Calculations with revPBE in SIESTA search 9 crystals that contain yttrium for an effective hole mass of 0.36 mₑ, within 0.07 mₑ, one candidate at a time.

Earlier calculations supply the minimum direct gap for all candidates, and the table below lists them.

| candidate | minimum direct gap (eV) |
|---|---|
| LuYTa2O8 (P2) | 4.41 |
| YIn2N3 (P-3m1) | 0.67 |
| YScAlN3 (I4mm) | 0.63 |
| YHSe (P-6m2) | 1.98 |
| YScInN3 (I4mm) | 0.73 |
| YAlN2 (P3m1) | 2.31 |
| YGaN2 (R-3m) | 1.55 |
| YScN2 (P3m1) | 2.19 |
| La2YAlO6 (Amm2) | 3.03 |

For crystals that contain yttrium, earlier results link a larger minimum direct gap to a larger effective hole mass in most cases, and the search relies on this link.

We begin with YAlN2 and obtain 2.02 mₑ. That is too high, so the next candidate has a smaller minimum direct gap: YScAlN3, at 0.63 eV. It gives 0.40 mₑ. This crystal fits the target of 0.36 mₑ, and the search concludes after two runs in total.